To find a crystal with a formation energy of −0.179 eV/atom within 0.020 eV/atom among 9 crystals that contain germanium, candidates are calculated one after another with PW91 in Quantum ESPRESSO.

Earlier calculations provide the mean nearest-neighbour distance of all candidates, as summarized below.

| candidate | structure | mean nearest-neighbour distance (Å) |
|---|---|---|
| Mo2Si3Ge | Amm2 | 2.6175 |
| GeTe | zinc blende | 2.9215 |
| LiAg2Ge | Heusler | 2.7871 |
| Ta2Si3Ge | Amm2 | 2.7121 |
| W2Si3Ge | Amm2 | 2.6271 |
| ZnAg2Ge | Heusler | 2.8372 |
| GeTe | rock salt | 3.0070 |
| TiWGe | R3m | 2.7740 |
| CdAg2Ge | Heusler | 2.9209 |

Among crystals that contain germanium, a larger mean nearest-neighbour distance mostly goes with a higher formation energy, according to earlier results. The search uses this trend to pick the next candidate.

The first candidate is Ta2Si3Ge, with a formation energy of −0.289 eV/atom. Since the result falls short of the target, the next choice is LiAg2Ge, whose mean nearest-neighbour distance of 2.7871 Å is larger. It yields −0.169 eV/atom. This is the crystal sought, and the search ends.